Task: find the biaxial strain in the (0001) plane at which the density of LiNbF6 (R-3) reaches 2.945 g/cm³, within 0.008 g/cm³. Each trial is a PBE calculation in GPAW. For this exercise, the available settings are limited to -3, -2, -1 and 0 %.

We start at 0 % and obtain 2.839 g/cm³. So far the result is too low, and it is known that stretching a crystal usually lowers its density. The search therefore continues with −1 % and obtains 2.898 g/cm³.

Taking a straight line through the last two points, the target falls at about −1.8 %. Running at the nearest setting, −2 %, gives 2.947 g/cm³. Since this is within the tolerance, no further runs are needed. In total the search took three runs.